The aim is to find the strain along [001] under uniaxial stress at which the volume per atom of TiSi (Cmmm) reaches 14.136 Å³, within 0.007 Å³. This is determined by calculations with PBEsol in VASP. The admissible settings for a run are limited to -2, -1, 0, +1 and +2 %.

The first run, at 0 %, gives 14.121 Å³. At this stage the result was too low. It is known that stretching a crystal usually gives it more volume. Accordingly, the search moved to +2 %, where the calculated value was 14.200 Å³. The results at 0 % and +2 % bracket the target. The intermediate setting +1 % gives 14.156 Å³. No available setting met the tolerance. The target of 14.136 Å³ lies between the results for the neighbouring settings 0 % and +1 %, but neither falls within the tolerance. The closer of the two is 0 %, with 14.121 Å³. Linear interpolation between the two results places the target at about +0.4 %.

A complete list of the runs, in the order in which they were made, is given in the table below.

```
strain (%)  volume per atom (Å³)
0                         14.121
2                         14.200
1                         14.156
```